Which of the crystals that contain carbon meets an elastic constant C33 target

One candidate at a time, the elastic constant C33 is calculated with PBEsol in the unnamed plane-wave code until one of 8 crystals that contain carbon gives 174.65 GPa within 20.00 GPa. Candidates and their formation energy from prior calculations:

| candidate | formation energy (eV/atom) |
|---|---|
| Ti2VCN2 (I4/mmm) | −1.4429 |
| MgTiCo6C2 (P4/mmm) | −0.2425 |
| HfTa2C3 (I4/mmm) | −0.8017 |
| TiNb2CN2 (P-6m2) | −1.0484 |
| Ta2CS (R-3m) | −0.7721 |
| AlWAsC (P3m1) | 0.3499 |
| NbSiC2 (R3m) | 0.1268 |
| Ti3GaC2 (P6_3/mmc) | −0.8957 |

Guide for the search: in crystals that contain carbon, earlier results pair a higher formation energy mostly with a lower elastic constant C33.

First run on Ta2CS: 367.06 GPa. The result is too high. The next candidate is MgTiCo6C2, with a higher formation energy of −0.2425 eV/atom. It gives 427.36 GPa. Contrary to the expected trend, MgTiCo6C2 ends up further from the target. The formation energy does not account for everything. Since the value is above the target, AlWAsC follows, with its higher formation energy of 0.3499 eV/atom. It gives 180.67 GPa. The target was 174.65 GPa, and this crystal meets it. Search stopped after three runs.